## On the dependence of the mean nearest-neighbour distance of ZnO (rock salt) on thickness of a film with (110) faces

For ZnO (rock salt), we seek the thickness of a film with (110) faces that brings the mean nearest-neighbour distance to 2.007 Å, allowing a deviation of 0.004 Å. The values come from VASP calculations with r2SCAN. Calculations are available at 6, 9, 12.1 and 15.1 Å and at no other settings.

A first calculation is made at 9 Å and returns 2.046 Å. With only one value, and that one above the target, the direction of the next step is not yet known. A run at 6 Å is therefore added, giving 2.007 Å. This lies within the tolerance of the target, and the search ends after two runs.